Which pressure gives ScAgF4 (P4/mmm) a lattice parameter a of 3.782 Å within 0.020 Å? Runs with PBEsol in VASP answer this. Calculations can be run at 0, 4, 8 and 16 GPa and at no other settings.

Starting at 8 GPa, the result is 3.824 Å. Current value: too high. Because pressure usually shortens the lattice parameters, the search moves to 16 GPa and obtains 3.744 Å. No setting meets the target of 3.782 Å. The neighbouring settings 8 GPa and 16 GPa bracket it, but neither is within tolerance. Closest is 16 GPa with 3.744 Å. A linear interpolation reaches the target at about 12.2 GPa.